The task is to find the strain along [010] under uniaxial stress that gives GeSnTeS (Cm) a minimum direct gap of 0.377 eV, to within 0.007 eV. The minimum direct gap is calculated with WC in PySCF 2.15.1. The crystal structures had been relaxed beforehand with a different method, PBE. Runs are possible at -3, -2, -1 and 0 % and at no other setting.

A first calculation at -3 % gives 0.280 eV. With the first run at the edge of the range and its value too low, one side of the range is closed. The next run is at -1 %. Its value is 0.377 eV. This lies within the tolerance. The search ends here.